Screening of crystals that contain cobalt for a specified net spin moment per atom

To determine which of 14 crystals that contain cobalt has a net spin moment per atom of 0.4 μB (tolerance 0.1 μB), successive r2SCAN calculations were performed in VASP 6.6.1, one candidate at a time. The structures were not relaxed in this step but had already been optimised with PBE. Prior calculations have established the density of states near the Fermi level of all the candidates, and we summarise them as follows.

```
candidate          DOS within 0.2 eV of the Fermi level (states/eV per atom)
Al2CoPtRu2 (P4mm)                                                      0.517
InCo2Sb (P-6m2)                                                        0.542
CoAg (R-3m)                                                            0.530
Co2SiGe (P4/mmm)                                                       0.382
ScCo4Si (P-6m2)                                                        0.655
CrCo3 (R-3m)                                                           0.822
Fe3Co2Ni (P-3m1)                                                       1.137
Al3CoPtRh (P4mm)                                                       0.301
CoPdPt (P3m1)                                                          0.920
Fe2Co7Pd (P3m1)                                                        0.802
CoNiCu (Imm2)                                                          1.008
CoGe (CsCl type)                                                       0.283
Co3Pd (R-3m)                                                           0.906
Co2Cu (I4/mmm)                                                         0.749
```

The selection relied on a trend seen in earlier results for crystals that contain cobalt, in which a higher density of states near the Fermi level usually accompanies a larger net spin moment per atom.

The initial candidate was Al3CoPtRh, whose net spin moment per atom came out at 0.2 μB. Since the value was too low, Co2SiGe was calculated next, its density of states near the Fermi level of 0.382 states/eV per atom being higher. The result was 0.4 μB. As the value lies within the tolerance, this is the crystal sought, found after two runs.